### Finding the right biaxial strain in the (001) plane for a chosen volume per atom in Ti3AlN (Pm-3m)

We look for the biaxial strain in the (001) plane that gives Ti3AlN (Pm-3m) a volume per atom of 14.330 Å³, within 0.020 Å³. Each run is a MACE-MPA-0 calculation in MACE 0.3.16. Runs were possible at a fixed set of settings only. These were -0.75, 0, +0.75 and +1.5 %.

A first calculation at 0 % gives 14.065 Å³.

It is known that stretching a crystal usually gives it more volume. With the value too low, the search turns to +1.5 %. The result there is 14.327 Å³. The result at +1.5 %, 14.327 Å³, is within range of 14.330 Å³. So +1.5 % is the answer, after two runs.